Screening crystals of space group P3m1 for a target effective hole mass

Goal: find one of 8 crystals of space group P3m1 with an effective hole mass of 0.78 mₑ, within 0.05 mₑ. Candidates are calculated one by one with WC in Quantum ESPRESSO. The structures used here come from an earlier relaxation with PBE. Earlier calculations give the minimum direct gap of every candidate. The values are listed below.

| candidate | minimum direct gap (eV) |
|---|---|
| AlIn2AsP2 | 0.398 |
| LaScO3 | 3.625 |
| AlGa2AsP2 | 1.066 |
| AlInBN3 | 0.800 |
| Y2Al3BN6 | 1.680 |
| Sc2Al3BN6 | 2.181 |
| AlGaBN3 | 3.104 |
| B2PN | 0.860 |

The choice follows a trend seen in earlier results for crystals of space group P3m1. When the minimum direct gap is larger, the effective hole mass is mostly larger too. First we calculate AlGa2AsP2. The effective hole mass is 0.16 mₑ. This is too low. So a crystal with a larger minimum direct gap is next: Sc2Al3BN6, with 2.181 eV. It gives 1.35 mₑ. A straight line through the last two results points to a minimum direct gap of about 1.647 eV. So Y2Al3BN6, with 1.680 eV, is next. This gives 0.91 mₑ. The search ends without a match. Based on the results so far and the search rule, the wanted crystal should have a minimum direct gap between 1.066 eV and 1.680 eV. No untried candidate has a minimum direct gap in that range. The closest result was for Y2Al3BN6, with 0.91 mₑ.